Determination of the share of Sr replaced by Mg that yields a target mean nearest-neighbour distance in Sr (hcp)

At which share of Sr replaced by Mg does the mean nearest-neighbour distance of Sr (hcp) attain 4.1035 Å, within a tolerance of 0.0500 Å? This question is addressed by PET-OMat-S calculations in UPET 0.3.1. In the present work, only the settings 0, 12.5, 50, 75 and 100 % were accessible to calculation.

A first calculation is made at 50 %, giving 3.6174 Å. Because the value is too low and one run alone does not reveal which way to proceed, a second calculation at 0 % is carried out. It returns 4.2588 Å. A linear estimate from the last two runs gives about 12 %. The nearest setting that can be used is 12.5 %, yielding 4.0908 Å. The result agrees with the target of 4.1035 Å within the tolerance, which concludes the search.

All runs described above are collected in the table below, in chronological order.

| share replaced (%) | mean nearest-neighbour distance (Å) |
|---|---|
| 50 | 3.6174 |
| 0 | 4.2588 |
| 12.5 | 4.0908 |